To find the biaxial strain in the (001) plane giving Si3GeO8 (Cmmm) a band gap of 3.506 eV (tolerance 0.010 eV), a series of PBE calculations was carried out in CP2K. Structural relaxation was carried out separately, with PBEsol, before these values were calculated. Runs can be carried out at 0, +0.8, +1.6 and +2.4 %, and nowhere in between.

At 0 %, the first calculation gives 3.763 eV. A value above the target from the first run, taken at an end of the range, leaves only one direction open. Next in that direction is +1.6 %, with a result of 3.580 eV.

On a linear estimate from the two latest runs, the target lies near +2.25 %. The nearest setting is +2.4 %, giving 3.502 eV. That is close enough to the target of 3.506 eV, and the search stops after three runs.